Screening crystals of space group I-4m2 by minimum direct gap

The task is to find, among 15 crystals of space group I-4m2, a crystal with a minimum direct gap of 2.125 eV, to within 0.090 eV. Each candidate is calculated separately with LAK in VASP.

We start from what is known. The following table lists the mean atomic mass of each candidate.

| candidate | mean atomic mass (u) |
|---|---|
| HfTiS4 | 59.10 |
| In2BP3 | 55.56 |
| Ga5AsP4 | 54.74 |
| Ga5As4P | 67.93 |
| HfSi2GeO8 | 36.27 |
| Ga3B2N5 | 30.08 |
| Al2BP3 | 26.28 |
| HfTiSi2O8 | 34.21 |
| In5As2P3 | 81.69 |
| NbGaO4 | 37.77 |
| Al5AsP4 | 33.37 |
| NbAlO4 | 30.65 |
| Ga2BP3 | 40.53 |
| Al5As4P | 46.56 |
| Mg5Te3Se2 | 66.23 |

A trend from earlier results guides the choice. Among crystals of space group I-4m2, those whose mean atomic mass is higher mostly have a minimum direct gap that is smaller.

We start the search with In5As2P3 and obtain 0.853 eV. We are below the target, so the next crystal should have a lower mean atomic mass. Ga5AsP4 fits, with 54.74 u, and gives 2.115 eV. That value is near enough to the target, and we stop here with this crystal.